**Setting the density of Li (fcc) by adjusting the share of Li replaced by Cu**

The aim is to find the share of Li replaced by Cu at which the density of Li (fcc) equals 9.58 g/cm³ to within 0.40 g/cm³. I use PET-OMAD-S calculations carried out with UPET. Calculations were feasible at 0, 25, 50, 75 and 100 % and at no other setting.

I begin at 25 %, where I find 2.35 g/cm³. The value lies below the target. With only one point I cannot tell the direction, so I try 50 % next and obtain 4.75 g/cm³.

I continue in the same direction to 75 %, as the previous step was too short. It gives 7.19 g/cm³. Drawing a straight line through the two most recent results, I place the target at about 99 %. The calculation at 100 %, the closest setting available, yields 9.32 g/cm³. This matches the target of 9.58 g/cm³ within the tolerance, so I stopped the search after four runs.